Using PET-OMat-S in UPET, we looked for the biaxial strain in the (010) plane at which the mean nearest-neighbour distance of Al3Ga2InN6 (Cm) comes to 1.9527 Å, allowing a deviation of 0.0020 Å. Calculations are available only at -2.4, -1.2, 0, +1.2 and +2.4 %, so the answer is limited to these settings.

Starting at 0 %, we obtain 1.9290 Å. Given that stretching a crystal usually moves its atoms apart, a value that is too low points toward +1.2 %, and the run there gave 1.9412 Å. By a linear estimate from the last two results the target lies near +2.3 %, so the next run was at +2.4 %, the closest available, giving 1.9523 Å. The result falls within the tolerance, so no further runs are needed. In total the search took three runs.